Target: a maximum atomic spin moment of 0.376 μB for Nb3Co3SiGe2 (P-62m), within 0.005 μB. The setting varied is share of Nb replaced by Ta, and each run is carried out with PBEsol in VASP. The workflow supports runs at the following settings only: 0, 33.3, 66.7 and 100 %.

Starting at 66.7 % gives a value of 0.338 μB.

Since the value is too low and one run gives no sense of direction, 0 % is tried next. The result is 0.414 μB.

A linear estimate from the last two results puts the target at roughly 33 %, so the next run is at 33.3 %. It gives 0.379 μB.

With this value inside the tolerance, the workflow finishes.